For NbCl4 (C2/m), the share of Cl replaced by Br is sought at which the lattice parameter a equals 12.443 Å, within 0.020 Å. Calculations with PET-MAD-S 1.6+D3(BJ), carried out in UPET, provide the answer. Only the settings 0, 37.5, 62.5, 87.5 and 100 % are accessible to calculation.

Starting at 0 %, one obtains 11.797 Å. The first run used a setting at one end of the available range, and its result was too low. Only settings on one side therefore remain, and the next run uses 37.5 %, which gives 12.004 Å. Although the change moved toward the target, it fell short, so the search proceeds further, to 62.5 %. The result there is 12.212 Å. According to a straight line through the last two points, the target lies at about 90 %. Of the available settings, 87.5 % is nearest. It yields 12.404 Å. The last step went in the right direction but not far enough. The next run, at 100 %, gives 12.454 Å. This result agrees with the target of 12.443 Å within the tolerance, and the search ends after five runs.